For BiSbTe2Se (R3m), we looked for the share of Se replaced by S at which the mean nearest-neighbour distance was 2.9641 Å, give or take 0.0030 Å. We ran PBE+D3(BJ) in VASP 6.6.1 at one setting after another. We could only run calculations at 0, 33.3, 66.7 and 100 %, so we limited the search to these settings.

As a starting point we chose 33.3 %. The result was 2.9919 Å.
The result was too high. With only one point we could not know which way to go, so a second run at 100 % followed. It gave 2.9635 Å.
Since this was close enough to the target of 2.9641 Å, no further runs were needed.
By interpolating between the runs, we found that the value would be exactly 2.9641 Å at about 98.6 %.